## Matching a target band gap in Sr2HfO4 (I4/mmm) by varying the strain along [100] under uniaxial stress

The task is set for Sr2HfO4 (I4/mmm). At which strain along [100] under uniaxial stress does its band gap come to 3.633 eV, within 0.010 eV? Calculations with PBE in VASP are used to answer this. Only the settings -2, -1, 0, +1 and +2 % are available for runs.

A first run at 0 % gives 3.686 eV.

This result is too high. To find the direction, a second run is needed. At -1 %, it gives 3.735 eV.

From a linear estimate, the target is expected near +1.1 %. So +1 % is used, as the closest setting. The result is 3.639 eV.

The result is close enough to 3.633 eV, and the search is complete.